Exercise: adjusting the pressure to set the lattice parameter a of CoCu2Ag3 (P4mm)

We look for the pressure that brings the lattice parameter a of CoCu2Ag3 (P4mm) to 2.7829 Å, with a tolerance of 0.0010 Å, using PET-OMat-S calculations in UPET. The runs are restricted to 0, 1.5, 3 and 4.5 GPa, and no other settings can be used.

The first calculation is made at 1.5 GPa and gives 2.7929 Å.

The current value is too high, and pressure usually shortens the lattice parameters. This points towards 3 GPa, where the result is 2.7832 Å. That is within the tolerance, so the search finishes after two runs.